## Finding the biaxial strain in the (100) plane at which SiO2 (rutile) reaches a target minimum direct gap

For SiO2 (rutile), the aim is to find the biaxial strain in the (100) plane at which the minimum direct gap comes to 7.05 eV, within 0.05 eV, using HSE06 calculations in Quantum ESPRESSO. Before these calculations, all structures were relaxed with PBEsol. Within this work, runs are possible at -2, -1, 0, +1 and +2 % and at no other settings.

At 0 %, the first run yields 7.55 eV.

One run does not reveal in which direction a lower value lies, so a second run is made at −1 %. The result is 7.80 eV.

According to a linear estimate from the last two runs, the target lies near +2.0 %. The closest available setting, +2 %, gives 7.08 eV.

This is within the tolerance, so the search ends here.